On the biaxial strain in the (001) plane at which In3Ag3Bi2 (Pm) attains a set in-plane stress

Target: an in-plane stress of -0.28 GPa for In3Ag3Bi2 (Pm), within 0.04 GPa, reached by adjusting the biaxial strain in the (001) plane. Each run is an r2SCAN calculation in VASP 6.6.1. Calculations are possible at -2, -1, +1 and +2 % and at no other setting.

The search begins at -2 %, which gives -0.58 GPa. So far the result is too low. It is known that more stretching needs more tensile stress. The next setting was therefore +1 %, which gave 0.18 GPa. The last two runs, joined by a straight line, point to about -0.8 %. At -1 %, the nearest available, -0.30 GPa is obtained. This is close enough to the target. The search was completed in three runs.

The table below lists the runs described above, in the sequence in which they were performed.

| strain (%) | in-plane stress (GPa) |
|---|---|
| -2 | -0.58 |
| 1 | 0.18 |
| -1 | -0.30 |